**Finding the biaxial strain in the (001) plane that gives Si4GeSnN8 (Pm) the right band gap**

The question is which biaxial strain in the (001) plane gives Si4GeSnN8 (Pm) a band gap of 4.110 eV, within a tolerance of 0.020 eV. Each step is a calculation with HSE06@PBE, carried out in GPAW. The crystal structures used here had previously been brought to equilibrium with PBE. Because runs can only be performed at -1.5, 0, +1.5 and +3 %, the question comes down to choosing among these settings.

Starting at 0 %, the calculation returns 4.047 eV. That is too low, but a single run does not reveal which way to go, so a second run follows at -1.5 %. It gives 4.102 eV. With that, the target of 4.110 eV is met within the tolerance, and two runs turned out to be enough.